## Biaxial strain in the (0001) plane as a handle on the mean nearest-neighbour distance of CaMgC2O6 (R-3)

The task is to find the biaxial strain in the (0001) plane that brings the mean nearest-neighbour distance of CaMgC2O6 (R-3) to 1.4692 Å, within 0.0008 Å, using r2SCAN+rVV10 in VASP 6.6.1. Before guessing, remember that the setting can only be -3.6, -2.4, -1.2 and 0 %, because those are the runs we are able to do.

First we try 0 %, which gives 1.4750 Å. With the value too high, and given that stretching a crystal usually moves its atoms apart, the next setting to try is -2.4 %. It gives 1.4670 Å. A straight line through the last two runs hits the target at about -1.7 %. The nearest available setting is -1.2 %, and there we get 1.4710 Å. So the search ends without a hit. -2.4 % and -1.2 % are neighbours, and 1.4692 Å falls between their results, but neither is within the tolerance. The closer one is -1.2 %, at 1.4710 Å. A straight line between the two reaches 1.4692 Å at about -1.7 %.